For 15 crystals that contain selenium, the question is which one has a density of 4.9 g/cm³, give or take 0.1 g/cm³. The density of each candidate is calculated in turn with r2SCAN in VASP. The following table lists the known mean atomic mass of each candidate.

| candidate | mean atomic mass (u) |
|---|---|
| Y4AsPSe3 (P-6m2) | 77.6 |
| LaAgSe2 (P2_12_12_1) | 101.2 |
| MnGaSe2I (P2/m) | 81.9 |
| Li2AlInSe4 (I-4) | 58.9 |
| LaSe (rock salt) | 108.9 |
| Mg3ZnTe2Se2 (Cmmm) | 68.9 |
| TaSeO (Cmmm) | 92.0 |
| CdHg3Se4 (P-43m) | 128.8 |
| Sn6SeS5 (P-3m1) | 79.3 |
| Ag3Bi2PSe6 (P-3m1) | 103.9 |
| TlSbSe2 (R-3m) | 121.0 |
| Cd3PbSe4 (Pm-3m) | 107.5 |
| Zn4AlGaAg2Se8 (Amm2) | 75.4 |
| ZnCuAgSiSe4 (I-4) | 72.6 |
| Cd3Te2Se (Cm) | 111.9 |

Within crystals that contain selenium, earlier results point to a higher density for those with a higher mean atomic mass, in most cases. This serves as a guide in the search.

1. First in line is Zn4AlGaAg2Se8, with a density of 5.3 g/cm³.
2. With the result too high, Mg3ZnTe2Se2 follows, having a lower mean atomic mass of 68.9 u. It gives 5.0 g/cm³.

This crystal is the one that was looked for, found after two runs.